Calculations with TASK in GPAW 26.7.0 are used, one candidate at a time, to find which of 11 crystals that contain lead has an effective hole mass of 0.71 mₑ to within 0.02 mₑ. Relaxed structures were taken from a prior step with HSE06. Listed in the following table is the band gap of each candidate, as obtained in earlier calculations.

```
candidate     structure  band gap (eV)
ZnCdPbSe3          P3m1           2.16
MgZnPbSe3          P3m1           2.27
ZnHgPbSe3          P3m1           1.55
MgPbP2            I-42d           1.32
CaMgPb2P4           I-4           1.32
ZnBePbSe3          P3m1           1.03
ZnSnPbSe3          P3m1           1.51
SnPb5Te6           C2/m           1.28
Au2SiPbS4          I222           2.69
GePb3Te4            R3m           1.51
Cu2GePbSe2S2         C2           1.29
```

The choice of the next candidate draws on earlier results for crystals that contain lead: there, a larger band gap mostly accompanies a larger effective hole mass.

1. The first candidate is Au2SiPbS4, with an effective hole mass of 0.82 mₑ.
2. Next comes ZnCdPbSe3, chosen for its smaller band gap of 2.16 eV because the last result was too high, and it yields 0.71 mₑ.

This crystal is therefore the one that was sought.